Which share of Nb replaced by W gives NbC (rock salt) the wanted volume per atom

This exercise finds the share of Nb replaced by W giving NbC (rock salt) a volume per atom of 10.664 Å³, within 0.040 Å³. All runs are LDA calculations in SIESTA. The choice of settings is limited to 0, 25, 50, 75 and 100 %.

The first run, at 100 %, gives 10.165 Å³. The first result, taken at an end of the range, was too low. This leaves only one direction open. Running with 75 % gives 10.301 Å³.

Fitting a straight line to the last two results puts the target near 8 %. The run at 0 %, the nearest setting, gives 10.890 Å³. A straight line through the last two runs reaches the target at about 29 %. The nearest available setting is 25 %, which gives 10.671 Å³. The result lies within the tolerance, and the target of 10.664 Å³ is met after four runs.